Question: which of 12 crystals that contain tungsten has a longitudinal speed of sound of 7.08 km/s, within 0.10 km/s? The longitudinal speed of sound is calculated for one candidate at a time with r2SCAN in the unnamed code.

Listed below, the mean atomic mass of every candidate, known beforehand.

```
candidate          mean atomic mass (u)
CuIrWMo (Pmm2)                      134
V2W (cubic Laves)                    95
NbWSi4 (C2/m)                        65
WSi2 (P6_422)                        80
TaVW2 (P4/mmm)                      150
TaWMo2 (Cmm2)                       139
NbWSi3Ge (P4mm)                      72
WPN (P3m1)                           76
ScWO4 (Cmmm)                         49
NbW3 (P4/mmm)                       161
TaW (Cmmm)                          182
TaW7 (P-4m2)                        183
```

For crystals that contain tungsten, mean atomic mass and longitudinal speed of sound have mostly moved in opposite directions in earlier results: a higher mean atomic mass, a lower longitudinal speed of sound. Candidates are picked accordingly.

For TaWMo2, calculated first, the result is 5.44 km/s. A lower mean atomic mass should raise the result. Candidate NbWSi4 (65 u) gives 7.51 km/s. A linear estimate through the last two points gives a mean atomic mass of about 80 u. Candidate WSi2 (80 u) is nearest and gives 6.78 km/s. Since the value is below the target, NbWSi3Ge follows, with its lower mean atomic mass of 72 u. It gives 7.05 km/s. This crystal meets the target within tolerance, found after four runs. End of search.